Here is our question. Which of 12 crystals with the zinc-blende structure has an elastic constant C12 of 141 GPa, within 4 GPa? We calculate the elastic constant C12 for one candidate at a time, using PET-MAD-S 1.6 in UPET.

Here is a table of the mean nearest-neighbour distance for all candidates. The values come from earlier calculations.

| candidate | mean nearest-neighbour distance (Å) |
|---|---|
| PbS | 2.861 |
| CdO | 2.193 |
| TaGe | 2.517 |
| BeSe | 2.236 |
| CdSe | 2.657 |
| NbC | 2.093 |
| HgSe | 2.685 |
| ZnSe | 2.453 |
| TiC | 2.042 |
| AgS | 2.445 |
| AlP | 2.371 |
| ScN | 2.108 |

Earlier work on crystals with the zinc-blende structure gives us a hint. If the mean nearest-neighbour distance is larger, the elastic constant C12 is mostly lower. We follow this hint when choosing.

Let us begin with CdSe. Its elastic constant C12 is 42 GPa. The target is higher than this. We move to a crystal with a smaller mean nearest-neighbour distance. That is TiC, at 2.042 Å. The result is 142 GPa. That is a match. The crystal meets the target of 141 GPa, and the search ends after two runs.